Finding the pressure that gives WC (WC type) a chosen product of resistivity and mean free path

For WC (WC type), we search for the pressure that brings the product of resistivity and mean free path to 23.92 ×10⁻¹⁶ Ω m², allowing a deviation of 0.04 ×10⁻¹⁶ Ω m². All runs use PBEsol in VASP. Only the following settings are available for runs: 0, 4, 8 and 12 GPa.

Starting at 0 GPa, we find 24.52 ×10⁻¹⁶ Ω m². The result at the extreme setting exceeds the target, which leaves settings on a single side. Of these, 8 GPa is the next to run, and it returns 23.92 ×10⁻¹⁶ Ω m². Since this is within the tolerance, the search is finished after two runs.